On the choice of pressure for a given mean nearest-neighbour distance of Lu4PdGe8 (Pmm2)

This search seeks the pressure for which Lu4PdGe8 (Pmm2) has a mean nearest-neighbour distance of 2.618 Å, with a tolerance of 0.003 Å. Each run is an LDA calculation performed in VASP. Within this study, a crystal can be evaluated at 0, 2.5, 5 and 10 GPa only.

The first run, at 0 GPa, gives 2.651 Å.

So far the value is too high. It is known that pressure usually brings the atoms closer together. The search therefore moves to 5 GPa, and the result is 2.619 Å.

The result lies within the tolerance, so the search is concluded.